Using PBEsol in the unnamed plane-wave code, the strain along [110] under uniaxial stress is varied until the volume per atom of Na6MnCl8 (Fm-3m) lies within 0.030 Å³ of 22.760 Å³. Only the settings -3, -1.5, 0, +1.5 and +3 % were available for the runs.

A first run is made at 0 % and gives 23.082 Å³. It is known that stretching a crystal usually gives it more volume. With the current value too high, this points to -1.5 %, and the result there is 22.924 Å³. Drawing a straight line through the last two results puts the target at about -3.1 %. Of the available settings, -3 % is nearest, and it gives 22.765 Å³. With this value inside the tolerance, the search stops after three runs.